# Target ionisation energy of C (I4/mmm): determination of the thickness of a hydrogen-capped film with (101) faces

Target: an ionisation energy of 3.9 eV for C (I4/mmm), within 0.1 eV, set by thickness of a hydrogen-capped film with (101) faces. Runs use LDA in VASP. Runs can be performed at 4.3, 6.5, 8.6 and 10.8 Å and at no other setting.

First run: 10.8 Å, with 3.2 eV. With the first run at an extreme setting giving too low a value, the search can continue on one side only. It continues with 6.5 Å, which gives 3.5 eV. The last step went the right way but not far enough, so the next run is at 4.3 Å, further on. It gives 3.9 eV. The result is within the tolerance, so the search stops here, after three runs.